Among 13 crystals that contain gallium, one with a volume per atom of 12.159 Å³, within 0.700 Å³, was searched for by calculating candidates one by one with LDA in CP2K.

Known values of the mean atomic mass for all candidates are given in the following table.

| candidate | mean atomic mass (u) |
|---|---|
| AlGa2InAs4 (Cm) | 72.6 |
| GaInBi2O6 (P-6m2) | 69.8 |
| Al3GaH12 (R-3m) | 10.2 |
| Ga2InBiN2 (P3m1) | 81.9 |
| GaInSe3 (R32) | 84.3 |
| GaInS2 (R3m) | 62.2 |
| Ga2InBiSb2 (P3m1) | 117.8 |
| Ga7AsN6 (R3m) | 46.2 |
| GaInTeSe (R3m) | 97.8 |
| GaInTe2 (P4/mmm) | 109.9 |
| YScGaInN4 (P2/m) | 46.8 |
| Al2GaB3N6 (P31m) | 20.0 |
| AlGa3Bi3P (Pmm2) | 111.8 |

For crystals that contain gallium, earlier results indicate that the volume per atom is mostly larger where the mean atomic mass is higher. This served as a guide in the search. We began with GaInBi2O6, whose volume per atom comes out as 14.165 Å³. With the value above the target, we turned to GaInS2, whose mean atomic mass is lower at 62.2 u, giving 22.603 Å³. Contrary to expectation, GaInS2 brought the result further away. Other factors besides the mean atomic mass play a role, and the search goes on. Next, Al2GaB3N6 was chosen for its lower mean atomic mass of 20.0 u, since the previous value was too high. It yields 8.115 Å³. Being too low, the value calls for a higher mean atomic mass. For Ga7AsN6, with 46.2 u, the result is 12.434 Å³. With this result within the tolerance, the crystal meets the target of 12.159 Å³, and no further candidates were examined.